Among 12 films with (110) faces, one with an ionisation energy of 5.95 eV, within 0.09 eV, is to be found. Candidates are calculated one at a time with PBE in VASP.

Earlier calculations give the following values of band gap for the candidates.

| candidate | crystal structure | film | band gap (eV) |
|---|---|---|---|
| HfC(110) | zinc blende | 3.6 Å | 0.6 |
| Sc2Al2InN5(110) | C2/m | 11.7 Å | 0.7 |
| Pb2TeS(110) | P4/mmm | 6.3 Å | 1.0 |
| YScInN3(110) | – | 10 Å, Y at the surface | 0.7 |
| SnPb2S3(110) | I4/mmm | 6.0 Å | 1.4 |
| Na6HgPb2O6(110) | – | 7 Å, Pb at the surface | 1.4 |
| LiPN2(110) | I-42d | 6.4 Å | 3.0 |
| HfO2(110) | I4_1/amd | 7.1 Å | 3.3 |
| MgO(110) | rock salt | 6.0 Å | 1.9 |
| Si(110) | diamond | 13.6 Å, H-capped | 0.9 |
| YNbO4(110) | C2/c | 14.4 Å | 3.6 |
| ZnSe(110) | zinc blende | 10.1 Å | 1.7 |

Earlier results for films with (110) faces show that those with a larger band gap mostly have a higher ionisation energy. This was used to guide the choice.

1. A first calculation, for Pb2TeS(110), gives 4.49 eV.
2. The value lies below the target. A larger band gap is therefore sought, and LiPN2(110), at 3.0 eV, gives 5.95 eV.

With this, a crystal matching the target of 5.95 eV is identified. The search ends here.